This search addresses the biaxial strain in the (001) plane at which Si5SnC6 (Pm) attains a mean nearest-neighbour distance of 1.9250 Å (tolerance 0.0010 Å), using tblite at the GFN1-xTB level. Runs could be performed at -1.5, -0.75, 0, +0.75 and +1.5 % only.

The first run, at +1.5 %, gives 1.9365 Å.

0 % was tried next, because the value so far was too high and stretching a crystal usually moves its atoms apart. It gave 1.9249 Å.

With this value, the target of 1.9250 Å is reached within the tolerance after two runs, and the search was stopped.